This section determines which biaxial strain in the (110) plane brings the minimum direct gap of ZrCoBi (half-Heusler) to 1.75 eV within 0.03 eV, using r2SCAN in VASP. Calculations are available only at 0, +1.5, +3 and +4.5 %.

The initial run is made at +4.5 % and gives 1.36 eV. A value that is too low at the extreme setting of the range leaves only one direction open. The search continued with +1.5 % and obtained 1.76 eV. The value falls within the tolerance, which ends the search after two runs. Interpolation between the runs places the exact value of 1.75 eV at about +1.58 %.